Out of 10 crystals that contain magnesium, we wanted the one whose band gap is 2.624 eV, give or take 0.060 eV. Each candidate was calculated in turn with PBE+D2, using Quantum ESPRESSO. The structures were not relaxed with the same method. That step had been done with PBE beforehand.

Before starting, we already had the mean atomic mass for all candidates, given in the following table.

\begin{tabular}{lrr}
\hline
candidate & structure & mean atomic mass (u) \\
\hline
Mg3Cd3Se4S2 & Cm & 65.85 \\
ScAlMgO4 & R3m & 22.89 \\
Mg3Cd3Te5Se & Cm & 93.93 \\
Mg4ZnO5 & I4/mmm & 24.26 \\
Mg2Zn5O7 & R3m & 34.82 \\
MgCdS2 & P3m1 & 50.21 \\
Mg3Zn2O5 & Immm & 28.37 \\
Mg2Zn5CdSe8 & R3m & 69.98 \\
MgCdSe2 & P3m1 & 73.66 \\
MgSiAs2 & I-42d & 50.56 \\
\hline
\end{tabular}

Earlier results for crystals that contain magnesium show that those with a higher mean atomic mass mostly have a smaller band gap. That gives a sensible way to choose which candidate to try.

The search begins with MgCdSe2. Its band gap is 1.278 eV. Too low, so the next choice is a crystal whose mean atomic mass is lower. That is Mg2Zn5O7, at 34.82 u, and it comes out at 1.110 eV. Against expectation, the result for Mg2Zn5O7 is further from the target. The mean atomic mass is evidently not the whole story, so the search continues. Since the value falls short, the next candidate is ScAlMgO4, whose mean atomic mass of 22.89 u is lower. The result is 4.244 eV. From a linear estimate based on the last two results, a mean atomic mass of about 29.06 u is needed. Among the remaining crystals Mg3Zn2O5, at 28.37 u, is nearest to that. It gives 2.511 eV. The last two results, joined by a straight line, reach the target at a mean atomic mass near 28.01 u. Mg4ZnO5 is the nearest remaining candidate, at 24.26 u, and comes out at 2.634 eV. This is close enough to the target of 2.624 eV, so the search ends here, after five runs.